## Looking for a target minimum direct gap among crystals that contain arsenic

Take 8 crystals that contain arsenic. We're looking for a minimum direct gap of 0.286 eV, to within 0.060 eV. We compute one candidate at a time, with RPBE in VASP 6.6.1. We didn't relax the structures in this step. They'd been relaxed with PBEsol before. Here's the mean atomic mass of each candidate. That part is known already.

<table>
<tr><th>candidate</th><th>mean atomic mass (u)</th></tr>
<tr><td>Ga6Sb3AsP2 (Pmm2)</td><td>76.71</td></tr>
<tr><td>AlAs (zinc blende)</td><td>50.95</td></tr>
<tr><td>Al2InAsP2 (P3m1)</td><td>50.94</td></tr>
<tr><td>Al4Ga4Sb3As5 (Pm)</td><td>70.42</td></tr>
<tr><td>Al4Ga4As5P3 (Pm)</td><td>53.40</td></tr>
<tr><td>CaInAs (P3m1)</td><td>76.61</td></tr>
<tr><td>Al6Sb3AsP2 (Pmm2)</td><td>55.34</td></tr>
<tr><td>AlBSbAs (R3m)</td><td>58.62</td></tr>
</table>

Earlier results on crystals that contain arsenic tell us something. Mean atomic masses and minimum direct gaps mostly move in opposite directions there. A higher mean atomic mass points to a smaller minimum direct gap. That guides the search.

For Al6Sb3AsP2, the minimum direct gap is 0.935 eV. That's our starting point.

Too high. So next we want a higher mean atomic mass. That's Al4Ga4Sb3As5, at 70.42 u. It gives 0.268 eV.

So this is the crystal we were looking for.